## Search over the pressure for a target volume per atom in MgZn3Se2S2 (P3m1)

At which pressure does MgZn3Se2S2 (P3m1) attain a volume per atom of 20.44 Å³ (tolerance 0.10 Å³)? This is addressed with PBEsol calculations performed in Quantum ESPRESSO. Calculations are available only at the following settings: 0, 2, 4 and 8 GPa.

An initial run at 2 GPa gives 20.97 Å³.

It is known that pressure lowers the volume per atom. As the value so far is too high, the search moves to 4 GPa, which gives 20.45 Å³.

The target of 20.44 Å³ is thus reached within tolerance after two runs.